Which biaxial strain in the (110) plane gives NbCo2 (cubic Laves) a density of 9.495 g/cm³, within 0.010 g/cm³? We find out by calculation with PBE in VASP 6.6.1. Runs are available only at -2.25, -1.5, -0.75 and 0 %.

The starting point is 0 %. There the value is 9.234 g/cm³.

At this point the value is too low. A known fact helps here: stretching a crystal usually lowers its density. It points the search toward -0.75 %. The value for -0.75 % is 9.320 g/cm³.

By a linear estimate, the target lies at about -2.28 %. The nearest setting available is -2.25 %, which yields 9.490 g/cm³.

The result is close enough to 9.495 g/cm³. The search is complete after three runs.

All runs so far are collected below in the order in which they were carried out.

```
strain (%)  density (g/cm³)
0                     9.234
-0.75                 9.320
-2.25                 9.490
```